Locating a target volume per atom among crystals of space group Imm2

Suppose we need a crystal with a volume per atom of 11.39 Å³, within 0.80 Å³, from a set of 11 crystals of space group Imm2. Calculations with PBE in CP2K are done for one candidate after another. For each candidate, the mean atomic mass is known in advance, as listed here.

\begin{tabular}{lr}
\hline
candidate & mean atomic mass (u) \\
\hline
GaB2Sb2As & 68 \\
Cd5Hg2Te6Se & 129 \\
ScAlInN3 & 38 \\
SrCaTi2O6 & 32 \\
Ga2InSbP2 & 73 \\
Ga5Sb2As2P & 77 \\
Al2In5SbAs6 & 86 \\
B3AsN2 & 23 \\
ScAlGaN3 & 31 \\
Ge9Pb & 86 \\
Si3Ge7 & 59 \\
\hline
\end{tabular}

Since earlier results for crystals of space group Imm2 show that a higher mean atomic mass mostly goes with a larger volume per atom, this trend serves as a guide in the search.

1. We begin with Al2In5SbAs6, which gives 28.90 Å³.
2. The result is too high. Following the rule of thumb, we pick B3AsN2, which has a lower mean atomic mass of 23 u, and obtain 8.31 Å³.
3. Following a straight line through the previous two results leads to a mean atomic mass of about 32 u, so the next candidate is SrCaTi2O6, at 32 u. It gives 12.00 Å³.

This is the crystal we wanted, and the search ended after three runs.